Among 8 crystals of space group I4mm, which one reaches a formation energy of -1.3154 eV/atom, within 0.0500 eV/atom? Candidates are calculated one by one with SOGGA in VASP 6.6.1. For each candidate, the mean nearest-neighbour distance is available from earlier calculations:

| candidate | mean nearest-neighbour distance (Å) |
|---|---|
| Zr4Ti4Ag3Au | 2.8102 |
| Zr4Ti4CdAg3 | 2.8223 |
| Ba2Ca2BiSbS | 2.9776 |
| Zr4Ti4CuAg3 | 2.7889 |
| Ba2Ca2BiAsS | 2.9439 |
| Zr4Ti4Ag3Hg | 2.8326 |
| Zr4Ti4ZnAg3 | 2.8030 |
| Ba2Ca2BiPS | 2.9273 |

To pick the next candidate, it helps that earlier results for crystals of space group I4mm show the formation energy mostly falling as the mean nearest-neighbour distance rises: a larger mean nearest-neighbour distance tends to mean a lower formation energy. First up is Zr4Ti4CuAg3, which gives -0.0610 eV/atom. To bring the value down, Ba2Ca2BiAsS is next, as its mean nearest-neighbour distance is larger (2.9439 Å). The result is -1.2950 eV/atom. Close enough: this is the crystal that was wanted.